### Identifying a crystal with a given quasiparticle mass enhancement among crystals of two elements

For 11 crystals of two elements, the quasiparticle mass enhancement is computed candidate by candidate with PBEsol+DMFT in w2dynamics 1.1.5 on the bands of Quantum ESPRESSO 7.5 until one reaches 1.70 within 0.01. Input structures were relaxed with r2SCAN in a separate step. DMFT describes the paramagnet at 600 K. From earlier calculations, the candidates have the following maximum lasting d-shell moments:

| candidate | structure | max. lasting moment of a d shell (μB) |
|---|---|---|
| RhSn | P2_13 | 0.0 |
| TiIr | CsCl type | 0.2 |
| MoGe | P2_13 | 0.2 |
| AlPd4 | I4/m | 0.0 |
| WMo | Fd-3m | 0.0 |
| FeSi2 | fluorite | 0.3 |
| CoPb2 | I4/mcm | 0.5 |
| PtMo3 | Pm-3n | 0.1 |
| IrRu | R-3m | 0.1 |
| Ti5S4 | I4/m | 0.2 |
| Al2Ni | I4_1/amd | 0.0 |

The selection is guided by earlier results for crystals of two elements: in these, maximum lasting d-shell moment and quasiparticle mass enhancement mostly increase together.

For IrRu, the first candidate, the calculated quasiparticle mass enhancement is 1.13.

The value falls short of the target. CoPb2, whose maximum lasting d-shell moment is larger at 0.5 μB, is calculated next. It gives 1.70.

This is the crystal that was sought, and the search ends.